On the strain along [001] under uniaxial stress at which Al3GaAs2P2 (Pm) attains a set band gap

The search concerns Al3GaAs2P2 (Pm): which strain along [001] under uniaxial stress gives a band gap of 1.175 eV, within 0.008 eV? It is carried out with PBEsol in VASP 6.6.1. No settings other than 0, +0.8, +1.6 and +2.4 % are available for runs.

First, 0 % is tried, giving 1.206 eV. The result from the first run, made at one end of the settings, is too high. The search is thus confined to one side, and +1.6 % follows. The value obtained is 1.123 eV. A straight line through the last two runs reaches the target at about +0.60 %. The nearest available setting, +0.8 %, gives 1.177 eV. This is close enough to the target. The search was completed in three runs.